# Finding the biaxial strain in the (110) plane at which GeO2 (rutile) reaches a target minimum optical phonon frequency

To answer at which biaxial strain in the (110) plane the minimum optical phonon frequency of GeO2 (rutile) reaches 158.9 cm⁻¹ within 1.0 cm⁻¹, runs with r2SCAN in the unnamed code are carried out. Only the settings -2.25, -1.5, -0.75 and 0 % were available for the runs.

First, 0 % is tried, giving 166.5 cm⁻¹. A value that is too high at an end of the range leaves just one direction to go. So the search moves to -1.5 %. This run gives 151.0 cm⁻¹. According to a linear estimate from the last two runs, the target lies near -0.74 %. The closest available setting, -0.75 %, gives 159.6 cm⁻¹. The tolerance is satisfied at this point, which concludes the search.